Among 11 crystals that contain magnesium, we look for one with a transverse speed of sound of 2.04 km/s within 0.09 km/s, calculating the transverse speed of sound with PBEsol in VASP for one candidate at a time.

The table below collects the volume per atom of every candidate from earlier calculations.

| candidate | structure | volume per atom (Å³) |
|---|---|---|
| MgZnFeH6 | F-43m | 6.8 |
| MgZn2CdTe4 | Cm | 30.8 |
| MgSiS3 | Cc | 22.2 |
| MgCd3Se2S2 | P3m1 | 25.9 |
| Rb2LuYMg8Sb8 | C2/m | 29.0 |
| CaMg3O4 | Pm-3m | 10.6 |
| MgCd3SeS3 | R3m | 25.0 |
| MgZn2Cd3S6 | P3m1 | 22.5 |
| MgGa4CdO8 | F-43m | 11.0 |
| MgRh | CsCl type | 14.7 |
| CaMgSi | P4/nmm | 22.8 |

The choice follows a trend from earlier results for crystals that contain magnesium: where the volume per atom is larger, the transverse speed of sound is mostly lower.

1. The search starts at MgCd3Se2S2, whose transverse speed of sound is 1.84 km/s.
2. To bring the result up, we take a crystal with a smaller volume per atom, namely MgCd3SeS3 at 25.0 Å³. Its result is 1.94 km/s.
3. Since the result is too low, the next candidate has a smaller volume per atom. We choose CaMgSi (22.8 Å³) and obtain 4.05 km/s.

After three runs, the search ends without a match. The results so far and the rule that guides the search place the wanted crystal at a volume per atom between 22.8 Å³ and 25.0 Å³, yet none of the untried candidates falls in this range. The closest result is that of MgCd3SeS3, at 1.94 km/s.